This memo tracks a search on HfTi3O8 (C222). The share of Ti replaced by Zr is varied until the density is 5.407 g/cm³ within 0.020 g/cm³. All runs use MACE-MPA-0 in MACE 0.3.16. Results can be obtained only for 0, 33.3, 66.7 and 100 %.

We begin at 0 % and get 5.024 g/cm³.
Too low on the first run, which used an end setting. The remaining settings all lie on one side. Next: 33.3 %. Result: 5.169 g/cm³.
A straight line through the last two runs reaches the target at about 88 %. The nearest available setting is 100 %. It gives 5.418 g/cm³.
The target was 5.407 g/cm³. This result is within the tolerance, so the search stops.